## A target band gap among films that contain aluminium

Let's find which of 10 films that contain aluminium reaches a band gap of 1.3 eV, within 0.1 eV. The band gap of each candidate comes from LDA in Quantum ESPRESSO, one at a time. So before starting, here is the mean nearest-neighbour distance of each candidate, as found in earlier calculations.

| candidate | crystal structure | film | mean nearest-neighbour distance (Å) |
|---|---|---|---|
| AlCo(110) | CsCl type | 11.9 Å | 2.3891 |
| TiAl2Ru3(110) | – | 12 Å, Ti at the surface | 2.5283 |
| ScAlN2(11-20) | R3m | 8.1 Å | 1.8962 |
| AlSb(110) | zinc blende | 19.5 Å | 2.6348 |
| Al4As3N(10-10) | – | 14 Å, N at the surface | 2.2358 |
| AlGaO3(100) | C2/m | 11.5 Å | 1.8293 |
| Al2Ga3As2P3(11-20) | R3m | 7.8 Å | 2.3445 |
| AlCoW(0001) | P3_112 | 8.5 Å | 2.4680 |
| AlB3As2P2(11-20) | R3m | 3.4 Å | 1.9383 |
| AlCo2Pb2(10-10) | P-3m1 | 10.4 Å | 2.4547 |

The choice is guided by earlier results for films that contain aluminium, in which a larger mean nearest-neighbour distance mostly came with a smaller band gap.

Let's begin with ScAlN2(11-20). Its band gap is 1.9 eV. The result is above the target, so we pick a crystal with a larger mean nearest-neighbour distance, namely AlB3As2P2(11-20) at 1.9383 Å, and get 1.3 eV. This is close enough to the target of 1.3 eV, so the search can stop with this crystal.